Using PET-OMat-S in UPET, we search for the biaxial strain in the (001) plane at which the density of Ge4SnTe5 (Cm) comes to 5.787 g/cm³, allowing a deviation of 0.008 g/cm³. We can run the calculation only at -1.2, 0, +1.2 and +2.4 %.

We start the search at 0 %, which gives 5.885 g/cm³. So far the value is too high. Given that stretching a crystal usually lowers its density, the search turns to +1.2 %, where the calculation yields 5.829 g/cm³. A linear estimate from the last two runs places the target near +2.1 %. We run at +2.4 %, the closest available setting, and obtain 5.784 g/cm³. This meets the target 5.787 g/cm³ within the tolerance and ends the search after three runs.